**ZrC (rock salt): adjusting the pressure to set the elastic constant C12**

The question is at which pressure the elastic constant C12 of ZrC (rock salt) reaches 118 GPa, within 1 GPa. I answered it with PBEsol calculations in VASP 6.6.1. Only 0, 4, 8, 12 and 16 GPa are available as settings for the runs.

The first run, at 12 GPa, gives 124 GPa. That is too high, and one run does not show which way to go, so the second run is at 8 GPa. It gives 118 GPa. The value is acceptably close to 118 GPa, so no further runs are needed.